Aim: among 14 crystals of four elements, find one with a formation energy of -2.271 eV/atom, within 0.100 eV/atom. Candidates are calculated one by one with r2SCAN in VASP 6.6.1.

Earlier calculations give the following mean nearest-neighbour distance for the candidates.

| candidate | mean nearest-neighbour distance (Å) |
|---|---|
| BaHfTi2O6 (P4/mmm) | 2.073 |
| Pb4Te2SeS (P3m1) | 2.967 |
| LaTi2AlO6 (Pmn2_1) | 1.909 |
| Sc2AlGa2N5 (C2/m) | 2.066 |
| Al4In2P5N (Cm) | 2.253 |
| KHf2BiSe6 (P4/mmm) | 2.771 |
| Ti3VSi2Ge2 (Pmmm) | 2.576 |
| SiGe4Sn2Pb (Pm) | 2.551 |
| Ca6SiGeO2 (Fm-3m) | 2.551 |
| Cd4HgTe2Se3 (Cm) | 2.698 |
| Y4InAgHg2 (R-3m) | 3.148 |
| In2Cu2Te3S (C2) | 2.469 |
| Al2GaAsP2 (I-4m2) | 2.386 |
| HfSnPb2O6 (Fm-3m) | 2.216 |

Among crystals of four elements, those with a larger mean nearest-neighbour distance have mostly had a higher formation energy in earlier results. The choice follows this trend. Starting with Y4InAgHg2, the formation energy comes out as -0.548 eV/atom. A smaller mean nearest-neighbour distance should lower the result. Candidate SiGe4Sn2Pb (2.551 Å) gives 0.151 eV/atom. Contrary to the expected trend, SiGe4Sn2Pb ends up further from the target. The mean nearest-neighbour distance does not account for everything. Since the value is above the target, LaTi2AlO6 follows, with its smaller mean nearest-neighbour distance of 1.909 Å. It gives -3.228 eV/atom. A straight line through the last two results puts the target at a mean nearest-neighbour distance of about 2.091 Å. Nearest among those left: BaHfTi2O6 (2.073 Å), giving -3.006 eV/atom. Being below the target, this result points to a crystal with a larger mean nearest-neighbour distance. Al2GaAsP2, whose mean nearest-neighbour distance is 2.386 Å, gives -0.624 eV/atom. Linear estimate from the last two results: mean nearest-neighbour distance about 2.170 Å. Closest remaining candidate HfSnPb2O6 (2.216 Å) gives -2.224 eV/atom. This crystal meets the target within tolerance, found after six runs. End of search.